This entry documents a search for the share of Cd replaced by Mg at which CdS (zinc blende) attains a lattice parameter a of 5.756 Å (tolerance 0.009 Å), using CHGNet 0.3.0 in the chgnet package. Results exist for the settings 0, 16.7, 66.7, 83.3 and 100 % only. Intermediate settings were not computed.

The search begins at 0 %, where the result is 5.940 Å.

The search began at the end of the range of settings. That result exceeded the target, which leaves settings in only one direction. Accordingly, 16.7 % followed, with a result of 5.901 Å.

A straight line through the last two runs reaches the target at about 79 %. The nearest available setting is 83.3 %, which gives 5.739 Å.

As 16.7 % and 83.3 % give values on either side of the target, the next run is at 66.7 %, with a result of 5.782 Å.

Between the adjacent settings 66.7 % and 83.3 % the result passes 5.756 Å, but neither setting gives a value within the tolerance. The best available is 83.3 %, which gives 5.739 Å. Interpolating linearly between the two suggests that the target would be reached near 77 %.